We sought the pressure at which the volume per atom of ZrHfPb2O6 (P4/mmm) reached 14.16 Å³ to within 0.03 Å³, using MACE-MPA-0+D3(BJ) calculations in MACE 0.3.16. Runs were possible only at 0, 3, 6 and 9 GPa.

We started at 0 GPa, which gave 14.41 Å³. Because pressure lowers the volume per atom, and the value so far was too high, we moved to 3 GPa. It gave 14.17 Å³. This was within the tolerance, and the search ended after two runs.